Mean nearest-neighbour distance of ZnSe (P6_3mc) as a function of strain along [11-20] under uniaxial stress: locating a target value

For ZnSe (P6_3mc), the strain along [11-20] under uniaxial stress is sought at which the mean nearest-neighbour distance equals 2.440 Å within 0.001 Å. The search uses Stillinger-Weber as implemented in LAMMPS 22 Jul 2025. Only the settings -2.4, -1.6, -0.8 and 0 % are available for these runs.

Starting at 0 % yields 2.455 Å. The value so far is too high. Since stretching a crystal usually moves its atoms apart, the next setting lies on the side this indicates, and −0.8 % gives 2.450 Å.

Fitting a straight line to the last two results puts the target at roughly −2.40 %. The closest setting that can be used is −2.4 %, and it gives 2.440 Å. This falls within tolerance, so the search is complete after three runs.